## Strain along [0001] under uniaxial stress needed for a given mean nearest-neighbour distance in AlCu (R-3m)

For AlCu (R-3m), the aim is to locate the strain along [0001] under uniaxial stress at which the mean nearest-neighbour distance equals 2.65 Å within 0.01 Å. The runs below were done with rVV10 in Quantum ESPRESSO 7.5. For this question the available runs cover -1.2, 0, +1.2 and +2.4 % only.

The first run, at +1.2 %, gives 2.63 Å.

Given that stretching a crystal usually moves its atoms apart, a result that is too low calls for a move toward +2.4 %. The run there gives 2.65 Å.

This result lies within the tolerance, and the search ends.